A formation energy of -1.564 eV/atom, within 0.100 eV/atom, is the target for a search among 17 crystals that contain zinc. Each candidate is calculated in turn with PBE+U in VASP 6.6.1.

The mean atomic mass is already known for each candidate and is listed below.

\begin{tabular}{lrr}
\hline
candidate & structure & mean atomic mass (u) \\
\hline
Li3ZnNi4O8 & R-3m & 28.06 \\
Zn3FeGe2O8 & P2\_1/c & 37.52 \\
ZnCrNiO4 & Imma & 34.30 \\
ZnNi2O4 & I4\_1/a & 35.25 \\
Zn4Fe3CoO8 & C2/m & 38.50 \\
Rb3ZnNi2F9 & P4/mmm & 40.68 \\
Gd2Zn2P3 & C2/m & 76.88 \\
Eu2Zn5Sb & Cmcm & 94.07 \\
RbZnCoF6 & Imma & 35.97 \\
MgZn3Cr8O16 & Cm & 31.87 \\
Zn2CoW2O8 & C2/c & 52.72 \\
Gd6Zn15Cd8 & Fm-3m & 97.36 \\
Rb3ZnCo2F9 & Cm & 40.71 \\
Eu2Zn5Pb & Cmcm & 104.75 \\
Eu2Zn11Ga6 & R-3m & 75.87 \\
K4ZnNi3F12 & Im-3m & 31.29 \\
RbZnCrF6 & Imma & 35.20 \\
\hline
\end{tabular}

Among crystals that contain zinc, a higher mean atomic mass has mostly gone with a higher formation energy in earlier results. The choice of candidate is guided by this.

For Eu2Zn5Pb, the first candidate, a formation energy of -0.276 eV/atom is obtained. As the last value lies above the target, Eu2Zn11Ga6, with a lower mean atomic mass of 75.87 u, follows. It yields -0.182 eV/atom. The result for Eu2Zn11Ga6 moved away from the target, against the rule of thumb, so the mean atomic mass is not all that counts. The search is continued. With the result too high, Zn4Fe3CoO8 is calculated next, as its mean atomic mass of 38.50 u is lower. The value obtained is -1.516 eV/atom. This crystal is therefore the one sought, and the search ends after three runs.